**Search of crystals that contain zinc by shear modulus**

We look for a crystal with a shear modulus of 97.1 GPa, allowing 3.0 GPa. There are 15 candidates, all crystals that contain zinc. The calculations use SevenNet-0+D3(BJ) in SevenNet, one candidate at a time. The table below gives the mean nearest-neighbour distance for each candidate. The values come from earlier calculations.

```
candidate,mean nearest-neighbour distance (Å)
ZnCdTe2 (Cm),2.69
ZnSe (wurtzite),2.45
ZnBeCdTe3 (P3m1),2.56
Zn4Si3GeN8 (P1),1.83
MgZnGa4O8 (F-43m),1.99
ZnGeN2 (R3m),1.88
Zn5Te2Se2S (R3m),2.47
Sr2ZnBiP (P2_1/m),2.63
ZnAl2Se2S2 (Cmm2),2.32
ZnSe (zinc blende),2.45
ZnCd2O3 (Imm2),2.07
Mg10ZnCdO12 (P-1),2.10
ZnBe2Cd3S6 (P1),2.23
ZnCdHgTe3 (P3m1),2.74
ZnSn7O8 (Cm),2.17
```

For crystals that contain zinc, those with a larger mean nearest-neighbour distance mostly have a lower shear modulus. This guides the choice.

Mg10ZnCdO12 is calculated first. Its shear modulus is 85.0 GPa. The result is below the target. We pick a crystal with a smaller mean nearest-neighbour distance. This is MgZnGa4O8, at 1.99 Å. It gives 65.7 GPa. The rule of thumb did not hold for MgZnGa4O8. Its result moved away from the target. The mean nearest-neighbour distance is not all that counts. The search goes on. To raise the result, we select Zn4Si3GeN8, with a smaller mean nearest-neighbour distance of 1.83 Å. Its value is 99.0 GPa. This crystal matches the target. The search ends.